Using Quantum ESPRESSO 7.5 with PBEsol+D3(BJ), we search for the pressure at which CO2 (Pbcn) has a minimum direct gap of 6.74 eV, to within 0.01 eV. We took structures that had already been relaxed with HSE06+D3. Runs can be done at 0, 1.5, 3, 4.5 and 6 GPa, but not at any setting in between or beyond.

Our starting point is 0 GPa, which gives 6.60 eV. Starting at one end of the range gave a value below what we want. From here the search can only go one way, so we try 1.5 GPa. The result is 6.63 eV. A linear estimate from the last two runs points to about 7.0 GPa. We use 6 GPa, the nearest setting we can run, and obtain 6.79 eV. Drawing a straight line through the last two points puts the target near 4.6 GPa, so we run at 4.5 GPa, the closest setting available, and get 6.74 eV. That meets the target of 6.74 eV. The search is complete after four runs.